## Solution: choosing the biaxial strain in the (001) plane that gives NiPd2RuGe2 (P-4m2) its wanted volume per atom

Problem: at which biaxial strain in the (001) plane does the volume per atom of NiPd2RuGe2 (P-4m2) reach 14.246 Å³, within 0.010 Å³? Calculations with PBEsol in the unnamed plane-wave code answer this. Only the following settings are available: -0.5, 0, +0.5 and +1 %.

The first run, at 0 %, gives 14.117 Å³. Here the value is too low. It is known that stretching a crystal usually gives it more volume, so +1 % is chosen next. The run gives 14.245 Å³. This is within the tolerance, so the search ends here.